Minimum direct gap of NaLiTa2O6 (R3) as a function of strain along [1-100] under uniaxial stress

At which strain along [1-100] under uniaxial stress does the minimum direct gap of NaLiTa2O6 (R3) reach 3.31 eV, within 0.01 eV? PBEsol calculations in Quantum ESPRESSO are used to find out. Runs are available only at -3, -1.5, 0, +1.5 and +3 %.

A first calculation at −1.5 % yields 3.39 eV. Too high, but one run gives no direction. A second run at +1.5 % yields 3.31 eV. The result matches the target of 3.31 eV within the tolerance, so the search stops after two runs.